## Finding the share of S replaced by Se that gives ZrHf3S8 (single layer) a target lattice parameter b

The aim is to find the share of S replaced by Se that brings the lattice parameter b of ZrHf3S8 (single layer) to 12.67 Å, with a tolerance of 0.02 Å. Runs were done with r2SCAN in GPAW. It should be kept in mind that calculations are possible at 0, 12.5, 62.5, 75 and 100 % and at no other settings.

A first calculation was made at 100 %, giving 13.10 Å.

62.5 % was taken next, giving 12.93 Å. This follows because the first run, made at an extreme setting, was too high, so only settings on one side were left.

From a straight line through the two most recent results, the target should be met near 5 %. The run was made at 0 %, the nearest possible setting, giving 12.67 Å.

With this, the tolerance is satisfied and the search was stopped.